**A search over crystals of space group R-3m that contain chlorine for a target minimum direct gap**

Here is the question. Which of these 12 crystals of space group R-3m that contain chlorine has a minimum direct gap of 2.233 eV, within 0.090 eV? We calculate the minimum direct gap one candidate at a time, with PBEsol in GPAW 26.7.0. From earlier calculations, we already know the formation energy of each candidate. Here they are.

| candidate | formation energy (eV/atom) |
|---|---|
| Cs4HfPbCl12 | -1.77 |
| Ca2PCl | -1.71 |
| Cs4HfSnCl12 | -1.86 |
| Cs2LiGaCl6 | -1.73 |
| Cs4HfTiCl12 | -2.02 |
| CsInCl4 | -1.32 |
| Ca2AsCl | -1.68 |
| Ba2AsCl | -1.72 |
| Cs4HfGeCl12 | -1.81 |
| CsLuCl4 | -2.15 |
| RbClF2 | -1.72 |
| Tl2BrCl | -0.92 |

Here is a rule of thumb for crystals of space group R-3m that contain chlorine. When the formation energy is higher, the minimum direct gap is mostly smaller. Earlier results support this, and we use it to choose.

We calculate Tl2BrCl first and get 1.862 eV. We fell short. So we pick CsInCl4, which has a lower formation energy of -1.32 eV/atom. The result is 2.218 eV. That result falls inside the tolerance. The search ends here with this crystal, after two runs.